Aim: find the strain along [110] under uniaxial stress at which GaN (zinc blende) has a density of 6.141 g/cm³ (tolerance 0.005 g/cm³). Method: PBEsol, run in VASP 6.6.1. Possible settings for the runs: -1.6, -0.8, 0, +0.8 and +1.6 % only.

Starting at 0 % gives 6.118 g/cm³. −1.6 % next, because the value is too low and stretching a crystal usually lowers its density. Result: 6.168 g/cm³.

A straight line through the last two runs reaches the target at about −0.74 %. Nearest available setting is −0.8 %, which gives 6.142 g/cm³. That meets the target of 6.141 g/cm³ within tolerance. No further runs needed.